Among 15 crystals that contain tin, one with a volume per atom of 35.0 Å³, within 0.8 Å³, is sought. Each candidate gets a separate PBE calculation in the unnamed code.

Known mean atomic masses of the candidates:

<table>
<tr><th>candidate</th><th>structure</th><th>mean atomic mass (u)</th></tr>
<tr><td>SnPb5S6</td><td>P-3m1</td><td>112</td></tr>
<tr><td>Si2SnB3</td><td>Imm2</td><td>35</td></tr>
<tr><td>SnPb2O3</td><td>P-6m2</td><td>97</td></tr>
<tr><td>AlSn</td><td>Fd-3m</td><td>73</td></tr>
<tr><td>Sn2Te3Se</td><td>R-3m</td><td>117</td></tr>
<tr><td>SnSe</td><td>I4mm</td><td>99</td></tr>
<tr><td>MgSn6N</td><td>P312</td><td>94</td></tr>
<tr><td>Mg2Sn</td><td>antifluorite</td><td>56</td></tr>
<tr><td>Cu4Sn</td><td>P6_3/mmc</td><td>75</td></tr>
<tr><td>SrSn3Te4</td><td>I4/mmm</td><td>119</td></tr>
<tr><td>Be3Sn</td><td>I4/mmm</td><td>36</td></tr>
<tr><td>Sn2Bi2Te</td><td>P6mm</td><td>157</td></tr>
<tr><td>SnO2</td><td>Ama2</td><td>50</td></tr>
<tr><td>Ga2SnTe2</td><td>P-3m1</td><td>103</td></tr>
<tr><td>Sn2Pb3Se5</td><td>R-3m</td><td>125</td></tr>
</table>

The choice draws on earlier results for crystals that contain tin: there, a higher mean atomic mass usually comes with a larger volume per atom.

The first run, on SnO2, yields 23.3 Å³.

A higher mean atomic mass should raise the result, so SnPb5S6 (112 u) follows and gives 26.8 Å³.

The value falls short of the target, which points to a higher mean atomic mass. Sn2Bi2Te, with 157 u, gives 34.6 Å³.

The search ends here. This crystal meets the target of 35.0 Å³.